**Search over biaxial strain in the (0001) plane for a chosen minimum direct gap in Ga4TeSe3 (P3m1)**

The question is which biaxial strain in the (0001) plane gives Ga4TeSe3 (P3m1) a minimum direct gap of 0.319 eV, within 0.020 eV. It is answered by calculations with PBE+D3(BJ), carried out in GPAW. Calculations are available only at the following settings: -0.5, 0, +0.5 and +1 %.

A first calculation at 0 % gives 0.460 eV.

The value is too high. As a single run gives no direction, a second is made at +0.5 %, giving 0.353 eV.

Continuing in the same direction, the next run is made at +1 %, and gives 0.258 eV.

Here the search finishes with no setting inside the tolerance. The results for +0.5 % and +1 %, which sit next to each other among the available settings, bracket the target of 0.319 eV. The nearest result is that of +0.5 %, 0.353 eV, and a linear estimate puts the target at about +0.68 %.